Finding a target density of states near the Fermi level among crystals that contain bismuth

The goal here is to find, among 11 crystals that contain bismuth, one with a density of states near the Fermi level of 0.565 states/eV per atom, within 0.020 states/eV per atom. Candidates were calculated one after another with WC in GPAW. The geometries used here come from an earlier relaxation with PBE, not with the method that produced the tabulated values.

Below are the candidates with their mean atomic mass, a property known in advance.

| candidate | structure | mean atomic mass (u) |
|---|---|---|
| AlInBi2 | R-3m | 139.94 |
| HgBiO2 | P6_3/mmc | 110.39 |
| Ga5Bi3P2 | Imm2 | 103.75 |
| Y4InPd4Bi | P4/m | 110.51 |
| BiAsO4 | P-4m2 | 57.98 |
| Cu2GeBiP | P4mm | 87.94 |
| Sr2TiBiSe6 | P4/mmm | 90.59 |
| Pd2BiSb | P-6m2 | 135.90 |
| Ba2TaBiO6 | P4/mmm | 76.06 |
| GaInBi2 | P4/mmm | 150.63 |
| BiVO4 | P-4m2 | 53.99 |

Earlier results for crystals that contain bismuth show that those with a higher mean atomic mass mostly have a higher density of states near the Fermi level. This guides the choice of the next candidate.

Starting with BiVO4, the calculated density of states near the Fermi level is 0.328 states/eV per atom. The value falls short, which points to a crystal with a higher mean atomic mass. Next is Sr2TiBiSe6 (90.59 u), giving 0.475 states/eV per atom. The last two results, joined by a straight line, suggest a mean atomic mass of about 113.00 u. The nearest candidate still available is Y4InPd4Bi at 110.51 u. It gives 0.640 states/eV per atom. Drawing a straight line through the two most recent results gives a mean atomic mass of roughly 101.46 u. Among those left, Ga5Bi3P2 (103.75 u) is nearest, and its result is 0.078 states/eV per atom. A straight line through the last two results puts the target at a mean atomic mass of about 109.61 u. Of the crystals left, HgBiO2 comes nearest (110.39 u), and it gives 0.579 states/eV per atom. That matches the target of 0.565 states/eV per atom, and the search ends with this crystal.